**On the strain along [110] under uniaxial stress required for a target density in Fe3Ni3Pt2 (P4mm)**

For Fe3Ni3Pt2 (P4mm), the strain along [110] under uniaxial stress is sought at which the density comes to 12.72 g/cm³, with a tolerance of 0.01 g/cm³. Each run uses PBEsol as implemented in VASP. The available runs are restricted to the settings -4.5, -3, -1.5 and 0 %.

A first calculation at -4.5 % gives 12.91 g/cm³. The last value was too high. Because stretching a crystal usually lowers its density, the search continued at -3 %, where the value is 12.81 g/cm³.

From the last two runs, a linear estimate puts the target at approximately -1.6 %. The next run is therefore at -1.5 %, the nearest setting available, and gives 12.72 g/cm³. This lies within the tolerance, and the search is complete after three runs.